Calculations with HSE06@PBE in GPAW 26.7.0 were used to find the biaxial strain in the (001) plane that brings the minimum direct gap of Na3AgS2 (Ibam) to 3.586 eV within 0.010 eV. Atomic positions and cell parameters were taken from earlier relaxations with PBEsol. Within this data set, the setting takes the values -0.5, 0, +0.5 and +1 % only.

At 0 %, the first calculation yields 3.658 eV. Too high. With only one run, the direction is unknown, so +0.5 % was tried next. The result is 3.608 eV. Moving on in the same direction to +1 % gives 3.558 eV. Neither +0.5 % nor +1 %, which are neighbouring settings, gives a result within the tolerance of the target, although the target of 3.586 eV lies between their results. The closer of the two is +0.5 %, at 3.608 eV. The target would be reached at about +0.72 % on a straight line between them.